We want the change in volume per atom of YAlO3 (cubic perovskite) to be -3.96 %, give or take 0.30 %. The setting we change is the pressure. Each run is a PBEsol calculation in VASP 6.6.1. The calculations can be done at 5, 10, 15 and 20 GPa. No other settings are available.

First run: at 15 GPa, we get -5.94 %.

That is too low. One run does not tell us which way to go, so we try a second setting, 10 GPa. It gives -4.15 %.

Good, that is within the tolerance. No more runs are needed.